## Which pressure gives NbAlRu2 (Heusler) the wanted mean nearest-neighbour distance?

The aim is a mean nearest-neighbour distance of 2.6352 Å for NbAlRu2 (Heusler), within 0.0020 Å, by changing the pressure. Each setting was calculated with r2SCAN, using VASP. Keep in mind that we can only run the calculations at 0, 3, 6, 9 and 12 GPa, so the answer has to be one of those settings.

The first run, at 0 GPa, gives 2.6726 Å. The current result is too high, and pressure usually brings the atoms closer together. Putting those two together, the next setting to try was 6 GPa. It gave 2.6523 Å. From the last two runs, a linear estimate gives about 11.1 GPa. Taking the nearest available setting, 12 GPa, the result is 2.6339 Å. Since this is within the tolerance, the search is finished, with three runs in total.